**An ionisation energy to order: choosing from films with (001) faces**

Among 16 films with (001) faces, I looked for an ionisation energy of 5.28 eV to within 0.10 eV, calculating one candidate at a time with HSE06 in VASP. The structures themselves come from an earlier relaxation with PBEsol. I started from earlier calculations, which provide the band gap of every candidate, as listed below.

\begin{tabular}{lrrr}
\hline
candidate & crystal structure & film & band gap (eV) \\
\hline
TiO2(001) & rutile & 4.4 Å & 3.01 \\
LiAlO2(001) & P4\_12\_12 & 7.8 Å & 5.40 \\
SiGeSn(001) & C2/m & 5.3 Å, H-capped & 2.05 \\
SnS2(001) & Fd-3m & 7.8 Å & 1.94 \\
SiO2(001) & P4\_32\_12 & 8.8 Å & 5.31 \\
ZrHfO4(001) & – & 7 Å, O at the surface & 5.20 \\
InS(001) & Pnnm & 7.9 Å & 2.03 \\
Li4NF(001) & I4\_1/a & 7.4 Å & 1.56 \\
MgO(001) & rock salt & 12.6 Å & 4.98 \\
HfTiO4(001) & P2/c & 7.6 Å & 3.80 \\
AlN(001) & rock salt & 10.1 Å & 4.32 \\
PtSnS(001) & P2\_13 & 9.2 Å & 1.13 \\
ScNbO4(001) & P2/c & 10.1 Å & 4.60 \\
PdPtTe4(001) & P2\_1/c & 6.6 Å & 0.55 \\
Rb2CaH3Cl(001) & – & 15 Å, Cl at the surface & 4.77 \\
Mg2Cd3O5(001) & – & 12 Å, Mg at the surface & 1.80 \\
\hline
\end{tabular}

Earlier results offer a useful hint for films with (001) faces. Those with a larger band gap mostly also have a higher ionisation energy, so I chose with that in mind.

I began with SiO2(001) and got 9.33 eV.

The value is too high, so the next candidate has a smaller band gap: PtSnS(001), at 1.13 eV, giving 5.50 eV.

The linear estimate from the last two results is a band gap of about 0.89 eV. PdPtTe4(001), with 0.55 eV, is nearest among those left and gives 5.19 eV.

That meets the target of 5.28 eV, so this crystal is the one.